Among 8 crystals of space group Fmm2, I looked for one with a longitudinal speed of sound of 7.091 km/s (within 0.070 km/s), calculating candidates one by one with r2SCAN in VASP. The volume per atom of each candidate is known from earlier calculations and is listed below.

```
candidate     volume per atom (Å³)
Be6BiAsP2                     15.1
GaAgHg2Se2S2                  25.4
Si3Pb                         25.7
In2CdSnAs2P2                  27.0
Si2GeSn                       25.4
Si3Sn                         24.7
AlGaIn2As2P2                  24.2
Si3Ge                         21.8
```

Among crystals of space group Fmm2, a larger volume per atom has generally gone together with a lower longitudinal speed of sound in earlier results. The selection here is guided accordingly. The first candidate is Si2GeSn, with a calculated longitudinal speed of sound of 5.444 km/s. That is too low, so the next candidate should have a smaller volume per atom: Si3Ge, at 21.8 Å³. It gave 7.102 km/s. The result agrees with 7.091 km/s, which identifies this crystal as the one sought.